We have 11 crystals of space group Pmm2. We want one with a formation energy of -0.52 eV/atom, give or take 0.04 eV/atom. Each candidate is calculated in turn, using revPBE in SIESTA. We already know the volume per atom of every candidate from earlier calculations. Here they are.

| candidate | volume per atom (Å³) |
|---|---|
| Ti2W2Si3Ge | 15.3 |
| BC2N | 6.0 |
| Zr3Ti4VSi8 | 16.2 |
| Zr3Ti4NbSi8 | 16.4 |
| KScTeS | 38.1 |
| KAlTeS | 33.6 |
| Ni3Cu2AgSn2 | 14.8 |
| Zr3Ti4TaSi8 | 16.4 |
| Ni3Cu2AgGe2 | 13.3 |
| Zr3HfTi4Si8 | 16.8 |
| Zr3Ti4MoSi8 | 16.4 |

For crystals of space group Pmm2, past results show a trend. When the volume per atom is larger, the formation energy is mostly lower. We let this guide the search. We begin with Zr3Ti4TaSi8. Its calculated formation energy is -0.47 eV/atom. Too high, so the next pick has a larger volume per atom. That is Zr3HfTi4Si8, at 16.8 Å³, and it comes out at -0.50 eV/atom. This crystal meets the target, -0.52 eV/atom, and we stop after two runs.